### Search over uniaxial strain along z for a target volume per atom in SnTe (rock salt)

For SnTe (rock salt), the uniaxial strain along z was sought at which the volume per atom equals 31.54 Å³ to within 0.06 Å³, using the unnamed code with PBEsol. No settings other than -2.5, 0, +1.5 and +2 % are accessible in the calculations.

The first run, at 0 %, gave 31.09 Å³. Because stretching a crystal usually gives it more volume, a result that is too low indicates on which side the next setting lies. +2 % was therefore run, giving 31.72 Å³. Joining the last two results by a straight line puts the target at roughly +1.43 %. At +1.5 %, the nearest available setting, the result was 31.56 Å³. This is within the tolerance of the target, and the search was ended after three runs.